Finding the biaxial strain in the (0001) plane at which HfRhGe (P-62m) reaches a set density

Calculations with SevenNet-0 in SevenNet 0.13.0 determine at which biaxial strain in the (0001) plane the density of HfRhGe (P-62m) reaches 11.72 g/cm³, to within 0.01 g/cm³. Only the settings -2, -1, 0, +1 and +2 % can be computed.

The search starts at 0 %, which gives 11.76 g/cm³.

The value so far is too high. Since stretching a crystal usually lowers its density, the next run uses +1 %, which gives 11.72 g/cm³.

This is within the tolerance, so the search ends.